**Finding the biaxial strain in the (0001) plane that gives NbW3Se6S2 (P3m1) a set volume per atom**

Target: a volume per atom of 20.727 Å³ for NbW3Se6S2 (P3m1), within 0.080 Å³. Calculations with r2SCAN+D3(BJ) in VASP search over biaxial strain in the (0001) plane. Only the settings 0, +1.2, +2.4 and +3.6 % are available for runs.

The first run, at 0 %, gives 20.148 Å³. It is known that stretching a crystal usually gives it more volume. With the current value too low, the next setting is +1.2 %, giving 20.561 Å³. The last step went the right way but not far enough. At +2.4 %, further on, the result is 20.969 Å³. The target of 20.727 Å³ lies between the results for +1.2 % and +2.4 %, the two neighbouring settings, and is matched by neither within tolerance, so no setting is found. +1.2 % is closest, with 20.561 Å³. A linear estimate between them gives about +1.7 %.